## Finding a crystal with a chosen longitudinal speed of sound among crystals of space group Imm2

The question: which of 14 crystals of space group Imm2 has a longitudinal speed of sound of 4.593 km/s, within 0.200 km/s? The longitudinal speed of sound is calculated with MACE-MPA-0 in MACE, one candidate at a time.

The candidates and their known mean atomic mass:

| candidate | mean atomic mass (u) |
|---|---|
| Hf2Ti2NbC5 | 60.6 |
| Mg2Zn2CdO5 | 37.2 |
| ScGa2InO6 | 39.5 |
| Ga5Sb4As | 91.1 |
| ZrTiVN3 | 38.7 |
| In2BAsP2 | 62.9 |
| SrGe6N8 | 42.4 |
| Hf2Ti2NbN5 | 61.6 |
| Zn2CdHg2Te5 | 128.2 |
| Ca3MgSe4 | 57.6 |
| HfTa2NbO8 | 63.4 |
| GaIn4AsP4 | 72.8 |
| GaIn2Sb2P | 95.6 |
| Al5CoPd3 | 57.0 |

Earlier results for crystals of space group Imm2 show a trend. Those with a higher mean atomic mass mostly have a lower longitudinal speed of sound. We use this to guide the choice.

Starting with Hf2Ti2NbC5, we obtain 7.665 km/s. Too high. The next choice is Zn2CdHg2Te5, whose mean atomic mass is higher, at 128.2 u. Its result is 3.039 km/s. Drawing a straight line through the last two results gives about 105.5 u for the mean atomic mass. Of those left, GaIn2Sb2P (95.6 u) is nearest: 3.853 km/s. The linear estimate from the last two results is a mean atomic mass of about 66.0 u. Among the remaining candidates, HfTa2NbO8 is nearest, with 63.4 u. The result is 6.240 km/s. Linear estimate from the last two results: mean atomic mass about 85.6 u. Closest remaining candidate Ga5Sb4As (91.1 u) gives 3.976 km/s. Drawing a straight line through the last two results gives about 83.6 u for the mean atomic mass. Of those left, GaIn4AsP4 (72.8 u) is nearest: 4.721 km/s. This is the crystal we were looking for. Its result matches the target, 4.593 km/s.